Using PBE+D3(BJ) in VASP, we look for the biaxial strain in the (0001) plane at which NbInS4 (P-6m2) reaches a density of states near the Fermi level of 1.150 states/eV per atom, allowing 0.009 states/eV per atom either way. Only a fixed set of settings is available for runs, namely 0, +0.8, +1.6 and +2.4 %.

We start at 0 % and get 0.959 states/eV per atom. With the first run at one end of the range and its value too low, the remaining choices all lie on one side. Running +1.6 % gives 1.109 states/eV per atom. A linear estimate from the last two runs gives about +2.04 %. The nearest setting we can use is +2.4 %, and it gives 1.146 states/eV per atom. This is close enough to the target of 1.150 states/eV per atom, which ends the search after three runs.